# Searching crystals of three elements for a target Debye temperature

This record follows a search through 13 crystals of three elements for a Debye temperature of 405 K, within 20 K. Each candidate is calculated in turn with PET-OMAD-S, using UPET 0.3.1.

Earlier calculations provide the volume per atom for all candidates. They are collected here.

| candidate | structure | volume per atom (Å³) |
|---|---|---|
| ScZr3N4 | Pm-3m | 11.597 |
| Cd2HgSe3 | I-4m2 | 28.358 |
| InB3N4 | P-43m | 7.994 |
| TiAlN2 | I-42d | 11.239 |
| Zn6HgTe7 | R3m | 28.902 |
| ZrSiO4 | I4_1/a | 9.774 |
| In4CuAg | I422 | 20.498 |
| CaAuSb | half-Heusler | 25.104 |
| CaCo2Ge2 | I4/mmm | 15.596 |
| In5Sb2P3 | I-4m2 | 28.813 |
| Ta3InC | Pm-3m | 15.815 |
| TiCoSi | Pnma | 12.629 |
| Si2Ge3Sn | P3m1 | 23.503 |

Among crystals of three elements, a larger volume per atom has mostly gone with a lower Debye temperature in earlier results. We use this to pick the next candidate.

Starting with Cd2HgSe3, we obtain 165 K.

The value lies below the target. The next candidate, In4CuAg, has a smaller volume per atom of 20.498 Å³ and yields 172 K.

Since the value falls short of the target, TiCoSi was taken next because of its smaller volume per atom of 12.629 Å³. The result is 568 K.

A straight line through the two latest results meets the target at a volume per atom of about 15.868 Å³, so the next candidate is Ta3InC, at 15.815 Å³. It yields 270 K.

A linear estimate from the last two results points to a volume per atom of about 14.372 Å³. The closest candidate left is CaCo2Ge2, at 15.596 Å³. It gives 413 K.

This crystal meets the target of 405 K, and the search stops after five runs.